Task: search 13 crystals that contain lithium for a band gap of 3.46 eV within 0.20 eV, running LDA in SIESTA for one candidate at a time.

The mean atomic mass of each candidate is already known:

\begin{tabular}{lr}
\hline
candidate & mean atomic mass (u) \\
\hline
Li2PtH2 (I4/mmm) & 42 \\
LiYNCl (R3m) & 36 \\
LiAlCo4Se8 (F-43m) & 64 \\
LiSiGeN3 (Cm) & 25 \\
Li2InAg (F-43m) & 59 \\
LiBeP (P4/nmm) & 16 \\
Li4I3Cl (P3m1) & 55 \\
Li2Pt (P6\_3/mmc) & 70 \\
NaLiS (P4/nmm) & 21 \\
Li2Ag4O3 (P-3m1) & 55 \\
LiAl2AgTe4 (I-4) & 85 \\
Li2O (antifluorite) & 10 \\
Li2MgO2 (P-3m1) & 14 \\
\hline
\end{tabular}

Guide: in earlier results for crystals that contain lithium, the band gap is mostly smaller where the mean atomic mass is higher.

Candidate 1 is Li2Ag4O3, which gives 0.00 eV.

This is too low, so a crystal with a lower mean atomic mass comes next: Li2MgO2, with a mean atomic mass of 14 u. It gives 5.28 eV.

The last two results, on a straight line, meet the target at a mean atomic mass of about 28 u. Nearest among those left: LiSiGeN3, 25 u, giving 3.84 eV.

This is too high, so a crystal with a higher mean atomic mass comes next: LiYNCl, with a mean atomic mass of 36 u. It gives 3.40 eV.

This crystal meets the tolerance and ends the search.